Finding the share of Si replaced by C at which Si (diamond) reaches a given lattice parameter a

We wish to determine the share of Si replaced by C for which Si (diamond) has a lattice parameter a of 5.4377 Å, allowing a tolerance of 0.0900 Å. Each trial is a calculation with LDA, carried out in ABINIT. The admissible settings for a run are 0, 37.5, 62.5, 87.5 and 100 %. No other values can be treated.

Starting at 87.5 %, we obtain 3.7670 Å. Because the value is too low and its dependence on the setting is not yet known, a second run follows at 37.5 %. It gives 4.6034 Å. The change was in the right sense but too small. The next run is therefore made further on, at 0 %, and gives 5.3942 Å. The result therefore meets the target within the tolerance. In total, three runs were needed.